### A survey of sheets that contain chlorine for a chosen ionisation energy

Which of 11 sheets that contain chlorine has an ionisation energy of 8.152 eV, within 0.100 eV? To find out, the ionisation energy is calculated for one candidate at a time with LDA in VASP. It should be kept in mind that the geometries come from a prior relaxation with PBE+D3(BJ). Before the search begins, it helps to recall the band gap of each candidate, which earlier calculations have already provided. These values are given in the following table.

<table>
<tr><th>candidate</th><th>form</th><th>band gap (eV)</th></tr>
<tr><td>BiClO</td><td>2 layers</td><td>2.5</td></tr>
<tr><td>Ga2Te2ICl</td><td>4 layers</td><td>1.4</td></tr>
<tr><td>NaBiCl4</td><td>2 layers</td><td>2.6</td></tr>
<tr><td>CuTe2Cl</td><td>2 layers</td><td>0.6</td></tr>
<tr><td>Bi2PICl2</td><td>2 layers</td><td>1.0</td></tr>
<tr><td>CdBiClO2</td><td>2 layers</td><td>2.9</td></tr>
<tr><td>LuYCl6</td><td>4 layers</td><td>4.6</td></tr>
<tr><td>NbS2Cl2</td><td>single layer</td><td>1.6</td></tr>
<tr><td>Re3Se4Cl</td><td>2 layers</td><td>1.0</td></tr>
<tr><td>NaNbCl6</td><td>single layer</td><td>2.2</td></tr>
<tr><td>AlAgCl4</td><td>single layer</td><td>3.0</td></tr>
</table>

For sheets that contain chlorine, earlier results suggest that the band gap and the ionisation energy tend to rise together: a larger band gap mostly comes with a higher ionisation energy. This guides the choice of candidates.

Taking CuTe2Cl first, we obtain 5.309 eV. Being below the target, the result points toward a larger band gap, so we calculate AlAgCl4 (3.0 eV) and find 6.609 eV. Because the last value is too low, the next candidate should have a larger band gap. LuYCl6, at 4.6 eV, is chosen and yields 8.322 eV. At this point the search comes to an end without finding the crystal it was after. Both the guiding rule and the earlier results indicate a band gap between 3.0 eV and 4.6 eV, but among the candidates not yet tried there is none whose band gap lies between these bounds. The closest of the computed values was that of LuYCl6, namely 8.322 eV.